We run GPAW with PBEsol+D3 on Ga3AsP2 (P3m1) and change the biaxial strain in the (0001) plane until the minimum direct gap lands on 1.337 eV, within 0.004 eV. Before these calculations, we relax the crystal structures with a different method, PBEsol. The settings we can actually compute are -2.25, -1.5, -0.75 and 0 %, and that is the full list.

We begin with 0 %, which gives 1.246 eV.

Starting at an end of the range, we get a value that is too low. That leaves one direction to search in. -0.75 % comes next and gives 1.302 eV.

Fitting a straight line to the last two results, we land at roughly -1.22 %. The closest setting is -1.5 %, and there we get 1.338 eV.

We are within the tolerance now, so we can stop. In total it takes three runs.